Which of 10 crystals that contain molybdenum has a Fermi velocity of 2.4 ×10⁵ m/s, within 0.2 ×10⁵ m/s? We calculate Fermi velocity for one candidate at a time, at the LDA (VWN) level with FLEUR. The structures used here come from relaxations with PBE.

Below, the candidates are listed with their known mean atomic mass.

| candidate | structure | mean atomic mass (u) |
|---|---|---|
| TiMoN2 | P3m1 | 43.0 |
| WMo2 | Fmmm | 125.2 |
| TiMoN2 | P-3m1 | 43.0 |
| WMoSiN | Pmm2 | 80.5 |
| CrMoN2 | P4/mmm | 44.0 |
| MoN | NiAs type | 55.0 |
| VMoSi2 | Cmmm | 50.8 |
| TaMo2 | Fmmm | 124.3 |
| WMo | Cmmm | 139.9 |
| TiMo | Cmmm | 71.9 |

The choice of candidates relies on a trend from earlier results for crystals that contain molybdenum: a higher mean atomic mass mostly goes with a higher Fermi velocity. First in line is WMo, with a Fermi velocity of 7.6 ×10⁵ m/s. Since the value is too high, TiMoN2 (P3m1) is tried next, having a lower mean atomic mass of 43.0 u. It yields 2.4 ×10⁵ m/s. Matching the target of 2.4 ×10⁵ m/s, this crystal is the one sought, found after two runs.